## Identification of a crystal with a prescribed density among crystals of three elements

Among 12 crystals of three elements, the one with a density of 9.60 g/cm³, within 0.20 g/cm³, is sought. The density is calculated for one candidate at a time with PBE in the unnamed plane-wave code. The mean atomic mass of each candidate is already known and is listed in the following table.

```
candidate  structure  mean atomic mass (u)
YCoO3           P4mm                    39
Zn6Ni5Au        Pmmm                    74
CdHg2S3       Cmc2_1                   102
Si2SnPb5        P3m1                   151
Si2GeC          Pmm2                    35
Ga3AlAs4       P-4m2                    67
Ag2Pt3Ru5       Cmmm                   131
TaPO5         P4/nmm                    42
YGa2N3         P-3m1                    45
Y2InPb5       I4/mmm                   166
TaAgS3           R3c                    77
Cu3Ag3Sn2       P4mm                    94
```

Earlier results for crystals of three elements show that those with a higher mean atomic mass mostly have a higher density. This was used to guide the choice of candidates.

For CdHg2S3, the first candidate, the density is calculated to be 6.34 g/cm³.

This result is too low, so a crystal with a higher mean atomic mass is taken next: Si2SnPb5, with a mean atomic mass of 151 u. It gives 6.91 g/cm³.

A crystal with a higher mean atomic mass is required because the result lies below the target. Y2InPb5, with a mean atomic mass of 166 u, is calculated next and gives 9.61 g/cm³.

This is within the tolerance of the target, 9.60 g/cm³, and this crystal is therefore identified as the one sought. The search ended after three runs.